We sought the biaxial strain in the (001) plane at which the mean nearest-neighbour distance of FeNiB2 (Pmn2_1) reaches 1.9493 Å, within 0.0007 Å, using LDA calculations in VASP. Runs can be performed at -2, -1, 0, +1 and +2 %, and at no other setting.

At 0 %, the first calculation gave 1.9456 Å. So far the result is too low. It is known that stretching a crystal usually moves its atoms apart. The search therefore moves to +2 %. There the value is 1.9489 Å. This meets the tolerance. In total, the search required two runs.